Screening crystals of space group P1 for a target effective electron mass

Calculations with PBE in GPAW are used to identify which of 9 crystals of space group P1 has an effective electron mass of 0.388 mₑ, within 0.030 mₑ. The candidates are treated one at a time.

Earlier calculations provide the band gap for each candidate, as given in the following table.

| candidate | band gap (eV) |
|---|---|
| Mg2Zn2TeSeS2 | 1.45 |
| Al2Ga2Se3S3 | 1.64 |
| SiGeTeS3 | 1.45 |
| ZnAl2P2I2 | 0.92 |
| Li3TaTe4O12 | 2.97 |
| Mg3ZnGe2Sn2N8 | 1.39 |
| Sc2AlIn3N6 | 1.67 |
| CsSrCl3 | 5.00 |
| YInSiGeO7 | 3.13 |

Within crystals of space group P1, earlier results show a larger effective electron mass mostly accompanying a larger band gap, which guides the selection. For Mg2Zn2TeSeS2, the first candidate, the calculated effective electron mass is 0.184 mₑ. This is too low, so a crystal with a larger band gap is taken next: Sc2AlIn3N6, whose band gap is 1.67 eV. It gives 0.303 mₑ. As the value falls short of the target, the next candidate is chosen with a larger band gap. This is YInSiGeO7 (3.13 eV), which yields 0.404 mₑ. This crystal is the one looked for, and no further candidates need to be examined.